The question was which of 11 crystals of three elements has a minimum direct gap of 0.957 eV, to within 0.100 eV. I calculated the minimum direct gap for one candidate at a time with WC in SIESTA 5.4.2. These calculations start from structures relaxed earlier with PBEsol.

The mean atomic mass of each candidate, which was already available, is shown in the table that follows.

```
candidate                  mean atomic mass (u)
K2GeAs2 (Ibam)                             60.1
SiGe5N8 (R-3m)                             35.9
CdPb5S6 (C2/m)                            111.7
KAlO2 (Fd-3m)                              24.5
Al5GaN6 (P31m)                             24.1
Sc2InN3 (P3m1)                             41.1
SrZrO3 (P4/mbm)                            45.4
Y2CdSe4 (spinel)                           86.6
ZrSiO4 (I4_1/amd)                          30.6
LaScO3 (cubic perovskite)                  46.4
AlInO3 (C2/m)                              38.0
```

Earlier results for crystals of three elements show that those with a higher mean atomic mass mostly have a smaller minimum direct gap, and I used that to guide the choice. First up was SiGe5N8, at 2.068 eV. That is too high, so the next candidate had a higher mean atomic mass: K2GeAs2, at 60.1 u. It gave 0.908 eV. So the answer is K2GeAs2, at 0.908 eV, found in two runs.